### Finding the pressure that gives Ba2ZrSnO6 (Fm-3m) a wanted lattice parameter a

At which pressure does the lattice parameter a of Ba2ZrSnO6 (Fm-3m) reach 8.2952 Å, within 0.0040 Å? To answer this, calculations with rigid-ion Morse in LAMMPS are run at several settings. The settings available for the runs are limited to 0, 1.5, 3 and 4.5 GPa.

Starting at 0 GPa, we obtain 8.3196 Å. The result up to this point is too high. It is known that pressure usually shortens the lattice parameters, so the setting has to be shifted accordingly, and with 1.5 GPa the calculation gives 8.2950 Å. The result is close enough to the target value of 8.2952 Å to fall within the tolerance, and the search is complete after two runs.